## Searching films that contain carbon for a given work function

Here is the search for a work function of 4.53 eV, within 0.04 eV, among 9 films that contain carbon. Each candidate was calculated in turn with PBEsol in GPAW 26.7.0.

Earlier calculations already give the mean nearest-neighbour distance of every candidate, listed below.

| candidate | crystal structure | film | mean nearest-neighbour distance (Å) |
|---|---|---|---|
| AlInCO(11-20) | P3m1 | 5.1 Å | 1.925 |
| TiMoC2(11-20) | R-3m | 6.1 Å | 2.050 |
| Hf4TiC5(100) | C2/m | 18.6 Å | 2.198 |
| Si3C(110) | Imm2 | 12.9 Å | 1.889 |
| Si3Ge2C(11-20) | P3m1 | 5.5 Å | 2.157 |
| Si3GeC2(100) | I-4m2 | 8.2 Å | 1.957 |
| Ga10Sn3C2(0001) | – | 12 Å, Sn at the surface | 2.203 |
| HfNbC2(001) | – | 9 Å, Hf at the surface | 2.207 |
| WSiC2(11-20) | P6_3mc | 6.2 Å | 1.887 |

Among films that contain carbon, a larger mean nearest-neighbour distance has mostly gone with a smaller work function in earlier results. That steered which candidate I picked next. I started with AlInCO(11-20), which gave 4.33 eV. That is too low, so the next candidate needed a smaller mean nearest-neighbour distance: WSiC2(11-20), with 1.887 Å. It gave 4.85 eV. Going by a straight line through the last two results, a mean nearest-neighbour distance of about 1.910 Å should hit the target. That made Si3C(110), with 1.889 Å, the next choice, and it gave 4.55 eV. That matches the target of 4.53 eV, so the search among the crystals ended here after three runs.